### Locating the pressure at which ScAl3B2N6 (P3m1) reaches a set lattice parameter c

For ScAl3B2N6 (P3m1), we look for the pressure at which the lattice parameter c equals 14.70 Å to within 0.02 Å. Each run uses SevenNet-l3i5 in SevenNet 0.13.0. We can run the calculation at 0, 4, 8 and 16 GPa, but not at any other setting.

At 0 GPa, the first result is 14.81 Å. So far the result is too high. It is known that pressure usually shortens the lattice parameters. This points to 8 GPa as the next setting, which yields 14.65 Å. Drawing a straight line through the last two points gives about 5.5 GPa. The nearest setting we can use, 4 GPa, yields 14.73 Å. Between the neighbouring settings 4 GPa and 8 GPa, the result passes 14.70 Å, but neither setting lands within the tolerance. The best available is 4 GPa, which gives 14.73 Å. Interpolating linearly between the two results gives an estimate of about 5.5 GPa.